At which biaxial strain in the (100) plane does YCrO3 (Pnma) attain a mean nearest-neighbour distance of 2.0464 Å, within 0.0020 Å? r2SCAN calculations in VASP address this. The accessible settings are limited to -2, -1, 0, +1 and +2 %.

The first run, at 0 %, gives 2.0368 Å. The value so far is too low. Since stretching a crystal usually moves its atoms apart, the next run uses +1 % and gives 2.0460 Å. Reaching 2.0460 Å at +1 %, the calculation meets the target.